We want to find the share of Te replaced by S at which the Debye temperature of CdTe (zinc blende) reaches 195.7 K, within 3.0 K. To answer this, we run PBE calculations in VASP 6.6.1. Calculations can be run only at the settings 0, 25, 50, 75 and 100 %.

Our starting point is 50 %. There the result is 178.6 K.

Since the result is too low and one run does not show which way to move, a second run follows at 100 %. It yields 219.7 K.

A straight line through the last two runs reaches the target at about 71 %. The nearest setting available is 75 %, which gives 196.3 K.

The result is within the tolerance of the target value, so no further runs are needed. In total the search took three runs.